At which thickness of a film with (101) faces does the minimum direct gap of NiO (P4_2/mmc) reach 1.29 eV, within 0.02 eV? PBEsol+U calculations in VASP answer this. A relaxation with PBEsol provides the crystal structures used here. Only 4.9, 7.3, 9.7 and 12.1 Å are available as settings for the runs.

The first run, at 12.1 Å, gives 1.61 eV. We start at the end of the available settings, and the value comes out too high. The remaining settings all lie on one side, so we take 9.7 Å next and find 1.55 eV. The direction is right, the step too small. At 7.3 Å, further on, we obtain 1.47 eV. We continue in the same direction to 4.9 Å and get 1.30 eV. That is close enough to the target 1.29 eV, and the search ends. It takes four runs in total.

Below, the runs appear in the order in which we perform them.

```
thickness (Å),minimum direct gap (eV)
12.1,1.61
9.7,1.55
7.3,1.47
4.9,1.30
```